The task is to find which of 9 crystals of space group P3m1 has an effective electron mass of 0.46 mₑ, within 0.01 mₑ. The effective electron mass is calculated for one candidate at a time, with optB88-vdW in SIESTA.

Earlier calculations give the band gap for every candidate. They are listed below.

| candidate | band gap (eV) |
|---|---|
| Ca3SnI8 | 2.28 |
| Ga3InSe2S2 | 0.66 |
| Zn6Te2Se3S | 0.38 |
| Ga3InB2N6 | 0.95 |
| Ga2In2Se3S | 0.31 |
| AlGaInP3 | 0.77 |
| ZnBeTeSe | 1.50 |
| Sb2Te2ICl | 0.63 |
| YAlN2 | 2.02 |

Within crystals of space group P3m1, the effective electron mass is mostly larger where the band gap is larger. This rule from earlier results directs the search.

1. The first run is for Ga3InSe2S2. It gives 0.11 mₑ.
2. The value is below the target. The next candidate should have a larger band gap. Ca3SnI8 has 2.28 eV, and it gives 0.46 mₑ.

The tolerance is met. The search ends after two runs.